### Selecting from crystals of space group R3m by minimum direct gap

This record asks which of 13 crystals of space group R3m has a minimum direct gap of 3.192 eV, to within 0.100 eV. The minimum direct gap is calculated for one candidate at a time with r2SCAN in VASP. Each candidate's mean atomic mass, known in advance, is as follows.

```
candidate	mean atomic mass (u)
Ca2TeSe	71.68
ZnCdTeSe	96.09
Ba2AuN	121.41
SiGe	50.36
Mg6CdTe4Se3	71.83
Al3GaInP5	42.04
Cd5Hg3Se4S4	100.50
Cd2AsI	106.66
AlCdSbSe	85.03
CdZnS2	60.48
Zn3BeS4	41.67
YInS2	66.96
ZrTiPb2O6	64.95
```

The choice was guided by earlier results for crystals of space group R3m: where the mean atomic mass is higher, the minimum direct gap is mostly smaller.

Starting with SiGe, the calculated minimum direct gap is 1.069 eV. As the result falls short of the target, the next candidate has a lower mean atomic mass. Zn3BeS4 (41.67 u) yields 3.183 eV. That matches 3.192 eV closely enough, so the search stops after two runs.